We looked for the biaxial strain in the (010) plane that brings the density of ZrTi3O8 (P2/m) to 4.74 g/cm³, with a tolerance of 0.01 g/cm³, using r2SCAN in the unnamed code. Our choice was restricted to the settings we could actually run, which were -3, -2, -1 and 0 %.

The run at 0 % comes out at 4.56 g/cm³. Since stretching a crystal usually lowers its density and our value was too low, it made sense to try -2 % next. That run gave 4.68 g/cm³. Following a straight line through the two latest points, the target should be at roughly -3.0 %. At -3 %, the closest setting available, we get 4.74 g/cm³. That is within the tolerance, so the search stops here.